Determining the biaxial strain in the (001) plane that yields a target in-plane stress in C4S3Cl4 (P-1)

The question considered here is which biaxial strain in the (001) plane brings the in-plane stress of C4S3Cl4 (P-1) to 0.091 GPa, to within 0.020 GPa. It is answered by calculations in VASP 6.6.1 with HSE06+D3. Runs were possible at -1.5, -0.75, +0.75 and +1.5 % only, and the discussion below is confined to these settings.

A first run is made at +1.5 %, yielding 0.190 GPa. At -0.75 %, the calculation gives -0.101 GPa. This setting was selected because the preceding value was too high and because more stretching needs more tensile stress. From the last two runs, a linear estimate gives about +0.73 %. Of the available settings, +0.75 % lies closest, and it yields 0.104 GPa. The result agrees with the target of 0.091 GPa to within the tolerance, so no further runs are required.